Here the question was which of 10 crystals that contain arsenic reaches a bulk modulus of 120.19 GPa, to within 3.00 GPa. The candidates were done one after another with PET-MAD-S 1.6 in UPET 0.3.1. We already have the mean nearest-neighbour distance of each candidate from previous calculations. They are:

```
candidate           mean nearest-neighbour distance (Å)
Zn2Sn2AsP3 (C2)                                   2.426
MgIn2As2 (R-3m)                                   2.724
Ga6Sb5As (Cm)                                     2.592
AlB3AsP3 (P3m1)                                   2.034
SnAs (rock salt)                                  2.881
Al4AsP3 (Pmm2)                                    2.382
Cu3AsSe4 (Pc)                                     2.377
Ga2In2SbAs3 (Pmm2)                                2.551
B3AsPN (P3m1)                                     1.792
Ga3In2As2N3 (C2)                                  2.107
```

Earlier results for crystals that contain arsenic show that those with a larger mean nearest-neighbour distance mostly have a lower bulk modulus. That gives a sensible way to choose which candidate to try.

The first candidate is SnAs, and its bulk modulus comes out at 68.81 GPa. The value is too low. Going to a smaller mean nearest-neighbour distance leads to Ga2In2SbAs3 at 2.551 Å, which gives 54.44 GPa. Against expectation, the result for Ga2In2SbAs3 is further from the target. The mean nearest-neighbour distance is evidently not the whole story, so the search continues. Since the value falls short, the next candidate is AlB3AsP3, whose mean nearest-neighbour distance of 2.034 Å is smaller. The result is 118.74 GPa. That is close enough to 120.19 GPa, so the search stops with this crystal.